**Target electron affinity of SiC (wurtzite): scan over thickness of a hydrogen-capped film with (11-20) faces**

We searched for the thickness of a hydrogen-capped film with (11-20) faces that brought the electron affinity of SiC (wurtzite) to 2.27 eV, within 0.02 eV, using PBEsol calculations in GPAW. The available settings were 4.6, 6.2, 7.7 and 9.2 Å, and no runs were made at other values.

We started at 6.2 Å, which gave 2.03 eV. This came out too low, but one run alone did not show the direction, so a second run followed at 4.6 Å, giving 1.99 eV.

That moved away from the target, and we turned to the other side with a run at 9.2 Å, which gave 2.39 eV. The target lay between the results at 6.2 Å and 9.2 Å, so the next run was made at 7.7 Å, between the two. It gave 2.26 eV. This met the requirement, and no further runs were made.